### Searching crystals that contain cadmium for a target maximum atomic spin moment

Among 12 crystals that contain cadmium, we want one whose maximum atomic spin moment comes to 6.54 μB, within 0.30 μB. Calculations run one candidate at a time with PBE+U in VASP.

We already have the volume per atom for all candidates from earlier calculations. Here they are:

```
candidate	structure	volume per atom (Å³)
Gd2CdNi2	P4/mbm	20.63
Rb4CdCo3F12	P1	16.71
V6CdPb2O18	R3m	12.65
Cs3Cd2CoF9	Amm2	18.01
CdNi2S2O10	Fddd	11.27
K2CdCoF6	C2	15.95
CdCo7O8	Cm	12.69
Sr3V4CdO12	P4/mmm	11.89
Cd4Co2O7	Cmce	12.41
NbVCd2O7	Ima2	12.68
EuCdO2	P6_322	18.69
V2CdN2O10	Fdd2	10.18
```

In earlier results for crystals that contain cadmium, the ones whose volume per atom is larger mostly have a maximum atomic spin moment that is larger, so the volume per atom is a useful guide here.

The first candidate is Cs3Cd2CoF9, and its maximum atomic spin moment comes out as 2.80 μB.

Too low a value calls for a larger volume per atom. The candidate Gd2CdNi2, with 20.63 Å³, is calculated next and gives 6.96 μB.

The result is too high, so the next volume per atom should be smaller. EuCdO2 has 18.69 Å³. It gives 6.69 μB.

This crystal meets the requirement, which finishes the search after three runs.